Finding the biaxial strain in the (001) plane at which the volume per atom of LaTiNO2 (I2_12_12_1) is 12.307 Å³, within 0.030 Å³, took several r2SCAN calculations in VASP 6.6.1, which I describe below. Bear in mind that the calculations can be set up at 0, +1, +2 and +3 % and at no other settings.

At +3 %, the first calculation came out at 12.814 Å³.
Since the value was too high and stretching a crystal usually gives it more volume, the sensible next step was +2 %. It gave 12.639 Å³.
Drawing a straight line through the last two results puts the target at roughly +0.1 %. The closest setting I could use was 0 %, and there the result was 12.307 Å³.
Since this lies within the tolerance, the search was complete after three runs.